For Si6GeSn5 (P3m1), the aim is a mean nearest-neighbour distance of 2.4936 Å, within 0.0010 Å, by adjusting the biaxial strain in the (0001) plane. Each run is calculated with PBE in VASP 6.6.1. No settings other than -3, -2, -1 and 0 % were accessible to the calculations.

Starting at 0 %, the result is 2.5033 Å. The result is too high, and because stretching a crystal usually moves its atoms apart, the search moves to -2 %, where the value is 2.4835 Å. A linear estimate from the last two runs puts the target near -1.0 %. The closest setting available is -1 %, which gives 2.4933 Å. This falls within the tolerance, which concludes the search.